For BaTiO3 (Amm2), the biaxial strain in the (100) plane is varied until the minimum direct gap reaches 4.0 eV within 0.1 eV, with each run calculated by G0W0@PBEsol in VASP. The calculations used crystal structures that had been relaxed beforehand with PBE. At settings other than -2.4, -1.2, 0, +1.2 and +2.4 %, no runs could be done.

At 0 %, the first calculation gives 4.6 eV. The value is too high. Since a single run does not show the direction, a second run follows at -1.2 %, giving 4.3 eV.

A straight line through the last two runs reaches the target at about -2.4 %. The nearest available setting is -2.4 %, which gives 4.0 eV. The difference from the target is within the tolerance, and the search was complete after three runs.